The task is to find, among 12 crystals of space group R3m, a crystal with a band gap of 0.439 eV, within 0.100 eV. We calculate the band gap for one candidate after another, with LDA in ABINIT 10.8.3. Before these calculations, the structures were relaxed with a different method, r2SCAN.

Each candidate comes with a known mean atomic mass, listed here.

| candidate | mean atomic mass (u) |
|---|---|
| In2SbP | 95.6 |
| KBrO3 | 33.4 |
| AlGaAsN | 46.4 |
| SiGeSn2O8 | 38.8 |
| GeTe | 100.1 |
| KClO3 | 24.5 |
| TiSiC2 | 25.0 |
| B2SbP | 43.6 |
| ZrSiC2 | 35.8 |
| Li2HN | 7.2 |
| Al4As2PN | 37.8 |
| HfSiC2 | 57.6 |

For crystals of space group R3m, earlier results suggest a simple trend: the mean atomic mass and the band gap tend to move in opposite directions, so a higher mean atomic mass mostly means a smaller band gap. We let this trend guide the search.

1. We begin with AlGaAsN, which gives 0.000 eV.
2. That lies below the target, so we look for a lower mean atomic mass. The choice is SiGeSn2O8, whose mean atomic mass is 38.8 u, and the result is 2.375 eV.
3. From a linear estimate based on the last two runs, the target should lie at a mean atomic mass near 45.0 u. The closest candidate left is B2SbP, with 43.6 u. Its result is 0.388 eV.

The result lies within the tolerance, which makes this the crystal sought. No further candidates need to be checked.